## Setting biaxial strain in the (0001) plane so that NaN3 (R-3m) has the wanted band gap

Which biaxial strain in the (0001) plane gives NaN3 (R-3m) a band gap of 3.97 eV, within 0.01 eV? Each run is a PBEsol calculation in VASP 6.6.1. The available settings are -1.6, -0.8, 0, +0.8 and +1.6 %, and no runs can be made at other values.

Starting at 0 %, the result is 4.00 eV. Above target. To find the direction, a second run at +1.6 %: 4.05 eV. From a linear estimate, the target lies at about -0.96 %. Running the nearest setting, -0.8 %: 3.96 eV. This meets the target within the tolerance, and no further runs are needed.